Target: a change in volume per atom of -5.3 % for NaYBi6 (P4/mmm), with a tolerance of 0.3 %. We vary the pressure and calculate each case with PET-OMAD-S in UPET 0.3.1. The available runs are at 1.5, 3, 4.5 and 6 GPa only.

We start at 6 GPa and get -9.0 %. The first run used a setting at the end of the range. Its result was too low. Only settings on one side remain. The next run uses 4.5 GPa. It gives -7.2 %.

Drawing a line through the last two points puts the target near 2.9 GPa. We take 3 GPa, the closest option, and get -5.1 %. The result matches -5.3 % within the tolerance, which ends the search after three runs.